Search among sheets that contain lead for a given energy above the bulk

With MACE-MPA-0+D3(BJ) in MACE 0.3.16, 12 sheets that contain lead are calculated one at a time until an energy above the bulk within 0.02 J/m² of 0.37 J/m² is found. For each candidate, the mean nearest-neighbour distance is already available from previous calculations, as follows.

```
candidate,form,mean nearest-neighbour distance (Å)
ZrPbS2F2,single layer,2.46
CdPbTe2,2 layers,2.90
MnPbI2Cl2,2 layers,2.75
PbO,2 layers,2.27
PbI2,3 layers,3.25
GePbAs2,2 layers,2.59
K2Pb3C3O9F2,2 layers,1.72
Sn3PbO4,single layer,2.21
CdPbI4,single layer,3.07
SnPbO2,3 layers,2.28
SnPbI6,single layer,2.95
MgPbO2,single layer,2.11
```

The choice is guided by earlier results for sheets that contain lead: in most of them, a larger mean nearest-neighbour distance is accompanied by a lower energy above the bulk.

The calculation of GePbAs2, as first candidate, yields 0.65 J/m².

This is too high, so a crystal with a larger mean nearest-neighbour distance is taken next: CdPbI4, with 3.07 Å. It gives 0.20 J/m².

Estimate (straight line through the last two results): mean nearest-neighbour distance about 2.89 Å. Nearest remaining: CdPbTe2 (2.90 Å). Result: 0.36 J/m².

The crystal sought has thus been found, and the search is complete.